Looking through crystals of space group P6_3/mmc that contain magnesium for a given volume per atom

The question is which of 9 crystals of space group P6_3/mmc that contain magnesium has a volume per atom of 21.465 Å³, within 0.400 Å³. I calculated the volume per atom for one candidate at a time, with LDA in Quantum ESPRESSO.

This table lists the known mean atomic mass of every candidate.

```
candidate,mean atomic mass (u)
LaMg2,63
MgAl3,26
CaMg2,30
Mg,24
Mg3Al,25
YMg2,46
MgTl3,159
SrMg2,45
BaMg2,62
```

Among crystals of space group P6_3/mmc that contain magnesium, a higher mean atomic mass mostly goes with a larger volume per atom. That is what earlier results show. It guided my choice here. The search began with BaMg2. That gives 30.922 Å³. The result is above the target. I moved to a crystal with a lower mean atomic mass, Mg with 24 u. It comes out at 21.677 Å³. Mg meets the target with 21.677 Å³. That took two runs.